This section searches for the biaxial strain in the (0001) plane that gives CdPbSeS (R3m) a density of 7.32 g/cm³, within 0.02 g/cm³, using vdW-DF-C09 in SIESTA. In this workflow the setting can take the values -1.5, 0, +1.5 and +3 % and nothing in between.

At −1.5 %, the first calculation gives 7.47 g/cm³.
The next run uses 0 %. It was chosen because the value so far is too high and because stretching a crystal usually lowers its density. The result is 7.33 g/cm³.
That is close enough: 7.33 g/cm³ at 0 %. The search is finished after two runs.